Nb2AsC (P6_3/mmc): density against biaxial strain in the (0001) plane

The workflow varies the biaxial strain in the (0001) plane for Nb2AsC (P6_3/mmc). It stops when the calculated density is within 0.020 g/cm³ of 7.987 g/cm³. All runs use r2SCAN in the unnamed plane-wave code. The available settings are limited to -2.4, -1.2, 0, +1.2 and +2.4 %.

The search starts at 0 %. The result is 7.875 g/cm³. The current value is too low. It is known that stretching a crystal usually lowers its density. The search therefore moves to -1.2 %, which gives 7.983 g/cm³. The target of 7.987 g/cm³ is reached within the tolerance. The search stops after two runs.